Aim: find the biaxial strain in the (001) plane at which the volume per atom of KTcO4 (I4_1/a) reaches 16.308 Å³, within 0.030 Å³. Calculations with rSCAN in VASP answer this. Calculations can be done at -1.6, -0.8, 0, +0.8 and +1.6 % and at no other setting.

First run at 0 %. Result: 16.582 Å³. The value so far is too high. Since stretching a crystal usually gives it more volume, the next setting is -0.8 %. It gives 16.437 Å³.

The last two runs define a straight line. It meets the target near -1.51 %. The closest setting is -1.6 %, which gives 16.288 Å³. This matches 16.308 Å³ within the tolerance. The search stops after three runs.